# GeSnTeS (R3m): setting the maximum zone-centre phonon frequency without LO shift by changing the biaxial strain in the (0001) plane

For GeSnTeS (R3m), the biaxial strain in the (0001) plane is changed until the maximum zone-centre phonon frequency without LO shift is 205.7 cm⁻¹, within 0.3 cm⁻¹. All runs are done with PBEsol in GPAW. Only the values -3.6, -2.4, -1.2 and 0 % can be sampled in the calculations.

A first run at 0 % yields 194.0 cm⁻¹. Run one used the outermost setting, and the value came out too low. The remaining settings are all on one side. The search moved to -1.2 %. This run gave 199.3 cm⁻¹. From a straight line through the last two points, the target lies at about -2.6 %. The run at -2.4 % gives 204.9 cm⁻¹. Not far enough yet. Continuing in the same direction, the run at -3.6 % gives 206.6 cm⁻¹. The search stops here with no result within the tolerance. The neighbouring settings -3.6 % and -2.4 % bracket the target of 205.7 cm⁻¹. The closer one is -2.4 %, at 204.9 cm⁻¹. A linear estimate between them puts the target at about -3.0 %.